# Search among crystals of space group Pmm2 that contain antimony for a specified density

Question: which of 11 crystals of space group Pmm2 that contain antimony has a density of 5.6 g/cm³, within 0.2 g/cm³? The density is calculated for one candidate at a time with PET-MAD-S 1.6 in UPET 0.3.1.

Each candidate's mean atomic mass is available beforehand, as listed here.

| candidate | mean atomic mass (u) |
|---|---|
| In4SbN3 | 78 |
| Al3In3Sb2AsP3 | 70 |
| GaIn3Sb4 | 113 |
| TaNb3Sb4 | 118 |
| Ga4SbAsP2 | 67 |
| Al4Sb3P | 63 |
| In4SbAsP2 | 90 |
| La2Au3Sb | 165 |
| GaInSbAs | 95 |
| B4SbAsP2 | 38 |
| Al4SbAsP2 | 46 |

Among crystals of space group Pmm2 that contain antimony, a higher mean atomic mass has mostly gone with a higher density in earlier results, and the search uses this as a guide.

Al4Sb3P was calculated first and gives 3.9 g/cm³. The value is below target. A higher mean atomic mass should help, so In4SbAsP2 (mean atomic mass 90 u) was run next and gives 5.2 g/cm³. The next choice follows a straight line through the last two results, which reaches the target at a mean atomic mass near 98 u. Nearest remaining is GaInSbAs (95 u), with 5.5 g/cm³. Target of 5.6 g/cm³ met. This crystal is the one the search was after.